## Matching a wanted mean nearest-neighbour distance within crystals of space group R-3 that contain fluorine

Out of 11 crystals of space group R-3 that contain fluorine, which has a mean nearest-neighbour distance of 2.013 Å, within 0.010 Å? I computed candidates one after another with r2SCAN in VASP. For all candidates the mean atomic mass is known already:

```
candidate  mean atomic mass (u)
ZrPdF6                       39
CdSnF6                       43
LiPF6                        19
VCrF6                        27
CsBiF6                       57
CsAsF6                       40
CsSbF6                       46
RbAsF6                       34
LiAsF6                       24
NaAsF6                       26
LiMnF3                       24
```

Among crystals of space group R-3 that contain fluorine, those with a higher mean atomic mass have mostly had a larger mean nearest-neighbour distance in earlier results. That guides which candidate to try.

First candidate LiMnF3, result 1.993 Å. Too low. A higher mean atomic mass should help, so the next candidate is NaAsF6, with a mean atomic mass of 26 u. It gives 1.810 Å. That went against the rule of thumb: NaAsF6 is further from the target, so more than the mean atomic mass matters. As the value fell short of the target, CdSnF6, whose mean atomic mass is higher at 43 u, was calculated next and gave 2.012 Å. That is the one, so no further candidates need to be checked.